This page tracks a search: what biaxial strain in the (001) plane brings the in-plane stress of Zn3Hg2Te4Se (Imm2) to -0.78 GPa, to within 0.20 GPa? The calculations use LDA in Quantum ESPRESSO 7.5. We can run the calculations only at -3, -1.5, +1.5 and +3 %.

The first run, at -3 %, gives -1.90 GPa.

The current value is too low. Physics tells us that more stretching needs more tensile stress. On that basis we pick +1.5 % next and get 0.82 GPa.

A straight line through the last two runs reaches the target at about -1.1 %. The nearest available setting is -1.5 %, which gives -0.91 GPa.

This lies within the tolerance, so the search stops here after three runs.